**Biaxial strain in its plane as a control of the mean nearest-neighbour distance in MnBi2S4 (single layer)**

We determine the biaxial strain in its plane at which the mean nearest-neighbour distance of MnBi2S4 (single layer) reaches 2.641 Å, within 0.001 Å, using PBEsol calculations in GPAW 26.7.0. Calculations are available only at -1, -0.5, 0, +0.5 and +1 %.

We begin at 0 %, which gives 2.650 Å. The value so far is too high. Since stretching a crystal usually moves its atoms apart, the next run used -0.5 %, which gave 2.646 Å. A straight line through the last two runs reaches the target at about -1.12 %. The nearest available setting, -1 %, gives 2.641 Å. This result lies within the tolerance, which ends the search after three runs.